**Tuning the density of NiCu (R-3m) by varying the pressure**

At which pressure does the density of NiCu (R-3m) come to 9.051 g/cm³, within 0.020 g/cm³? We answered this with MEAM calculations in LAMMPS. Only 0, 2, 4 and 6 GPa are available as settings for the runs.

We started at 0 GPa. This gives 8.946 g/cm³. It is known that pressure raises the density. The result so far was too low, so the next setting was 4 GPa. This gave 9.155 g/cm³. From a straight line through the last two results, the target lies at about 2.0 GPa. At 2 GPa, the closest setting, the value is 9.053 g/cm³. This meets the target within the tolerance. The search required three runs.